Among 16 crystals of three elements, we seek one with an effective hole mass of 0.216 mₑ, allowing a deviation of 0.040 mₑ. Each candidate is calculated separately with LMBJ, using VASP. The calculations start from crystal structures that had previously been relaxed with r2SCAN.

Values of the minimum direct gap for all candidates, taken from earlier calculations, appear in the following table.

```
candidate     structure  minimum direct gap (eV)
ZnBeTe2          Pmc2_1                    2.673
NbRhGe     half-Heusler                    0.980
B2SeC             I-42d                    1.703
Zr3HfO8            R-3m                    5.148
In3As2P           I-4m2                    0.826
AlGaTe2          I4/mcm                    0.601
SrCa2O3            Immm                    4.959
B2TeC             I-42d                    1.007
SrZn2O3            Immm                    3.894
ZnCd3Te4           P3m1                    1.775
GaAlSb2          Pmn2_1                    1.020
NbRhPb     half-Heusler                    0.992
ZnBeS2           Pmc2_1                    4.713
NbRhSi     half-Heusler                    0.826
B2CS              I-42d                    2.388
Al3As2P           I-4m2                    2.486
```

In earlier results for crystals of three elements, a larger effective hole mass mostly appears together with a larger minimum direct gap, and the search used this relation to decide which candidates to calculate. A first calculation, for ZnBeS2, returns 0.740 mₑ. Since the value lies above the target, the search moves to a smaller minimum direct gap and takes ZnBeTe2 (2.673 eV), which yields 0.422 mₑ. A linear estimate from the last two results suggests a minimum direct gap of about 1.351 eV. Among the crystals not yet calculated, GaAlSb2 is the closest, at 1.020 eV, and its result is 0.193 mₑ. With this the search ended, since this crystal meets the target of 0.216 mₑ, after three runs in total.